The aim is to find the biaxial strain in its plane at which the electron affinity of SnSb2Te4 (single layer) reaches 4.2 eV, within 0.1 eV. Calculations with r2SCAN in the unnamed plane-wave code are used. Only the settings -1.5, 0, +1.5 and +3 % are accessible to the calculations.

We start at +1.5 % and obtain 4.4 eV. Since the value is too high and one point gives no direction, +3 % is tried next, giving 4.6 eV. Fitting a straight line to the last two runs puts the target near 0.0 %. At 0 %, the nearest available setting, the result is 4.2 eV. This is within tolerance of the target, 4.2 eV, and the search ends after three runs.